Among 12 films with (010) faces, a crystal with an ionisation energy of 7.37 eV, to within 0.10 eV, was sought. Candidates were calculated one after another with PBEsol, using GPAW.

Previously calculated values of the mean nearest-neighbour distance for the candidates were as follows.

| candidate | crystal structure | film | mean nearest-neighbour distance (Å) |
|---|---|---|---|
| RbYCdAs2(010) | Cmc2_1 | 22.5 Å | 2.8382 |
| Au2S3(010) | Fdd2 | 10.6 Å | 2.3314 |
| RbK5Cl6(010) | C2/m | 13.4 Å | 3.0680 |
| ZnCdSe2(010) | Pmc2_1 | 21.6 Å | 2.4838 |
| TlBiCl4(010) | Cmmm | 10.1 Å | 2.7710 |
| Ge3Sn2Te3Se2(010) | Cm | 6.3 Å | 2.6549 |
| ZrO2(010) | Pnma | 4.0 Å | 1.9477 |
| Zn2CdHgS4(010) | Cm | 7.9 Å | 2.3283 |
| SnS(010) | Pnma | 6.0 Å | 2.4937 |
| Zn5Te4Se(010) | Cm | 8.5 Å | 2.5126 |
| Si3GeF(010) | – | 13 Å, H-capped, F at the surface | 2.0890 |
| Sn3Te2Se(010) | C2/m | 13.1 Å | 2.8851 |

Among films with (010) faces, a larger mean nearest-neighbour distance had been found mostly to go with a lower ionisation energy in earlier results. The search made use of this trend.

1. For SnS(010), the first candidate, the calculated ionisation energy was 4.94 eV.
2. Being too low, the result led to the choice of ZrO2(010), a crystal with a smaller mean nearest-neighbour distance of 1.9477 Å, which yielded 7.39 eV.

With this result the search was complete, as the crystal met the target.